**Target mean nearest-neighbour distance of HfSiO4 (I-4m2): search over biaxial strain in the (001) plane**

Sought: the biaxial strain in the (001) plane that gives HfSiO4 (I-4m2) a mean nearest-neighbour distance of 1.840 Å, within 0.001 Å. All runs were made with SevenNet-l3i5 in SevenNet 0.13.0. No settings other than -1.5, -0.75, 0, +0.75 and +1.5 % were considered in the calculations.

The search is started at 0 %, where 1.843 Å is obtained. The next run used -1.5 %, which gave 1.838 Å. This setting was chosen on the side indicated by physics, since stretching a crystal usually moves its atoms apart and the preceding value was too high.

By a linear estimate from the last two runs, the target lies at about -0.90 %. The run is made at the nearest available setting, -0.75 %, and gives 1.840 Å. This value lies within the tolerance, so the search was concluded after three runs.